Using rev-vdW-DF2 in CP2K, runs at several settings of biaxial strain in the (001) plane are made until the strain normal to the plane of ZrFe2Si2 (I4/mmm) lies within 0.200 % of -1.586 %. Runs can be done only at -2.4, -1.2, +1.2 and +2.4 %.

A first calculation at +1.2 % yields -1.188 %. So far the result is too high, and a crystal that is stretched in a plane usually gets thinner across it. This points to +2.4 % as the next setting. It gives -2.196 %. The target of -1.586 % lies between the results for +1.2 % and +2.4 %, which are neighbouring settings, but neither result is within the tolerance. The closest is +1.2 %, with -1.188 %. A straight line between the two results reaches the target at about +1.7 %.